The aim was to find the strain along [001] under uniaxial stress that brings the c-axis Drude plasma energy of Al (fcc) to 12.30 eV, within 0.01 eV. I calculated it with PBEsol in Elk. Calculations are possible at -2, -1, +1 and +2 % only, and at no other setting.

The first run, at +1 %, gives 12.54 eV. Since the result is too high and one run cannot show the direction, I ran a second calculation at +2 %. The result is 12.64 eV. Taking the last two runs and joining them by a straight line gives about −1.4 % for the target. Running −1 %, the closest available, gives 12.30 eV. I accepted this value, since it lies within the tolerance, and made no further runs.